On the pressure at which LiF (rock salt) attains a set melting point

Target: a melting point of 1918 K for LiF (rock salt), within 60 K, reached by adjusting the pressure. Each run is an r2SCAN calculation in Quantum ESPRESSO 7.5. Melting points come from a machine-learned potential, with a correction to r2SCAN. Runs can be performed at the following settings only: 0, 5, 10 and 20 GPa.

The search begins at 0 GPa, which gives 1174 K. The result from the first run, made at one end of the settings, is too low. The search is thus confined to one side, and 10 GPa follows. The value obtained is 1880 K. This is close enough to the target. The search was completed in two runs.